Which of 11 crystals of space group I-4m2 that contain lead has a density of states near the Fermi level of 0.587 states/eV per atom, within 0.020 states/eV per atom? We calculate the density of states near the Fermi level one candidate at a time with PBE in VASP 6.6.1. Known values of mean atomic mass for the candidates are as follows.

| candidate | mean atomic mass (u) |
|---|---|
| SrZnPdPb2 | 135 |
| Ge5SnPb4 | 131 |
| Sr2MnRePb4 | 156 |
| GePb | 140 |
| GePb3C2 | 120 |
| GaPb | 138 |
| TiAg2PbO4 | 67 |
| SnPb | 163 |
| SiPb | 118 |
| Ge3SnPb2 | 125 |
| MgTa2PbN4 | 81 |

Prior data on crystals of space group I-4m2 that contain lead link a higher mean atomic mass with a higher density of states near the Fermi level in most cases. This relation directs the search. Starting with GePb3C2, we obtain a density of states near the Fermi level of 0.249 states/eV per atom. The result falls short of the target. We turn to SnPb, whose mean atomic mass is higher at 163 u, and obtain 0.584 states/eV per atom. This is the crystal sought, and the search ends after two runs.